Here is our question. At which pressure does the mean nearest-neighbour distance of NaLi2Sb (Heusler) reach 2.78 Å, within 0.01 Å? We answer it with PBEsol calculations in CP2K. Only the following settings can be chosen for a run: 0, 2.5, 5 and 7.5 GPa.

First we try 0 GPa. We obtain 2.95 Å. The current value is too high. Here the physics helps, since pressure usually brings the atoms closer together. The next setting is therefore 5 GPa. It gives 2.83 Å. A straight line through the two latest points crosses the target at roughly 7.1 GPa. So we go to 7.5 GPa, the nearest setting. This gives 2.78 Å. This result is within the tolerance. No more runs are needed.